For MgPbO2 (P4/nmm), the strain along [001] under uniaxial stress is varied until the uniaxial stress reaches 0.171 GPa within 0.040 GPa. Each run is a PBEsol calculation in VASP 6.6.1. At present, the runs are limited to -1.6, -0.8, +0.8 and +1.6 %.

The search opens with a run at -1.6 %, which gives -0.401 GPa.
The value so far is too low. Since more stretching needs more tensile stress, the next run uses -0.8 %, which gives -0.185 GPa.
The last two runs, joined by a straight line, point to about +0.52 %. The nearest setting available is +0.8 %, and it gives 0.174 GPa.
This is within the tolerance, so the search ends here.